Search over share of Fe replaced by Co for a target maximum atomic spin moment of MnFe3 (R-3m)

We search for the share of Fe replaced by Co that brings the maximum atomic spin moment of MnFe3 (R-3m) to 2.55 μB ± 0.03 μB, using PBEsol in VASP 6.6.1. Runs are restricted to 0, 16.7, 50, 83.3 and 100 %, with no intermediate settings possible.

Starting from 83.3 % gives 2.61 μB. The value is too high, but a single point gives no direction. At 50 % the result is 2.53 μB. This is within the tolerance, so the search ends after two runs.